### Dependence of the minimum direct gap of Sc4AlIn2N7 (R3m) on strain along [0001] under uniaxial stress

The strain along [0001] under uniaxial stress at which the minimum direct gap of Sc4AlIn2N7 (R3m) reaches 1.811 eV, within 0.009 eV, is sought by calculations with PBE in SIESTA 5.4.2. No settings other than -1.5, -0.75, 0, +0.75 and +1.5 % can be used for runs.

At 0 %, a value of 1.738 eV is obtained in the first run.
The value falls short of the target. Since the direction is not known from a single run, a second run is made at +0.75 %, giving 1.693 eV.
A straight line through the last two runs reaches the target at about -1.22 %. The nearest available setting, -1.5 %, gives 1.830 eV.
Since the target falls between the values at -1.5 % and 0 %, the next run is made at -0.75 %, between them. It gives 1.786 eV.
No setting gives a result within the tolerance. The target of 1.811 eV lies between the results for the neighbouring settings -1.5 % and -0.75 %, but neither is close enough. The closest is -1.5 %, with 1.830 eV. A straight line between the two results reaches 1.811 eV at about -1.18 %.